## Finding the pressure that gives SrHfAl2O6 (R32) a target mean nearest-neighbour distance

For SrHfAl2O6 (R32), the pressure giving a mean nearest-neighbour distance of 1.939 Å within 0.001 Å is sought through PBEsol calculations in the unnamed code. Within this study, simulations are restricted to 0, 1.5, 3 and 4.5 GPa.

Starting from 0 GPa, the result is 1.953 Å. At this stage the result is too high. It is known that pressure usually brings the atoms closer together. The search therefore moves to 3 GPa, which yields 1.944 Å. Following a straight line through the latest pair of runs points to roughly 4.7 GPa. The calculation at 4.5 GPa returns 1.939 Å. This value is within the tolerance, and the search stops here after three runs.